# Finding the biaxial strain in the (100) plane that gives CsNbWO6 (Imma) the volume per atom we want

Which biaxial strain in the (100) plane gives CsNbWO6 (Imma) a volume per atom of 16.378 Å³, to within 0.060 Å³? We find out by calculating with PBE in the unnamed code. We can only run calculations at 0, +1.5, +3 and +4.5 %, so those are the settings we have to work with.

Our first try is at 0 %, and it comes out at 16.028 Å³. Right now we are too low. Here the physics helps: stretching a crystal usually gives it more volume. That points us to +3 %, which gives 16.796 Å³. If we draw a straight line through the last two points, it reaches the target near +1.4 %. We run the closest available setting, +1.5 %, and get 16.406 Å³. Close enough: the result sits within the tolerance, so the search ends here.